**A target effective hole mass among crystals that contain antimony**

Which of 9 crystals that contain antimony has an effective hole mass of 0.98 mₑ, within 0.03 mₑ? The effective hole mass is calculated with PBEsol in GPAW 26.7.0 for one candidate at a time. Before these calculations, all structures were relaxed with PBE. For each candidate, the minimum direct gap is known from earlier calculations and is given below.

```
candidate	minimum direct gap (eV)
B4SbP3 (P-43m)	0.804
Al4SbAs2P (P3m1)	0.394
Al3Ga2Sb2As3 (Cm)	0.412
Al5Sb2As2P (Imm2)	0.551
K3BiSbCl9 (P3m1)	2.735
Ga5SbP4 (Imm2)	0.491
Al5GaSb6 (P3m1)	0.551
NbSbTe5 (Pm)	0.546
Ru2Sb2TeS (P2_1)	0.800
```

The choice of candidates is guided by earlier results for crystals that contain antimony, in which a larger minimum direct gap mostly coincides with a larger effective hole mass.

For Al4SbAs2P, the first candidate, the calculation gives 0.26 mₑ. To raise the value, the next candidate is K3BiSbCl9, with a larger minimum direct gap of 2.735 eV. Its result is 0.98 mₑ. This crystal fulfils the condition, which concludes the search.